For La2Zn2CoNi7 (P-6m2), the biaxial strain in the (0001) plane is adjusted until the volume per atom comes to 15.246 Å³, within 0.030 Å³. The volume per atom is calculated with PET-OMat-S in UPET 0.3.1. Runs are available only at 0, +1, +2 and +3 %.

The first setting is 0 %. It gives 14.844 Å³. So far the result is too low. Because stretching a crystal usually gives it more volume, the search moved to +1 %. That run gave 15.043 Å³.

From a straight line through the last two runs, the target lies at about +2.0 %. At +2 %, the nearest setting, the result is 15.240 Å³. This is within the tolerance of the target, so the search stops.